Among 8 films with (11-20) faces, one with an electron affinity of 4.142 eV, within 0.060 eV, is sought. Calculations use PBEsol in VASP, one candidate per run. Structural relaxation was done separately, with PBE, before these runs.

Earlier calculations provide the following band gaps for the candidates.

```
candidate,crystal structure,film,band gap (eV)
AlN(11-20),wurtzite,7.8 Å,2.65
Si6SnC(11-20),R3m,3.8 Å,0.18
SiGeC(11-20),P3m1,10.0 Å,0.19
Ge2SnTeSe2(11-20),P3m1,8.3 Å,0.76
Li2Ga2TeSe3(11-20),–,"8 Å, Te at the surface",1.19
SnGeSiC(11-20),R3m,7.5 Å,0.16
SnC(11-20),wurtzite,"7.2 Å, H-capped",2.43
Cd2TeSe(11-20),P3m1,6.8 Å,1.64
```

Earlier results for films with (11-20) faces show that those with a larger band gap mostly have a smaller electron affinity. This guides the choice of the next candidate.

1. Candidate one, Si6SnC(11-20), yields 4.533 eV.
2. The result is above target. Next is Ge2SnTeSe2(11-20), with a larger band gap of 0.76 eV, giving 4.133 eV.

The target is met within the tolerance, and this crystal ends the search.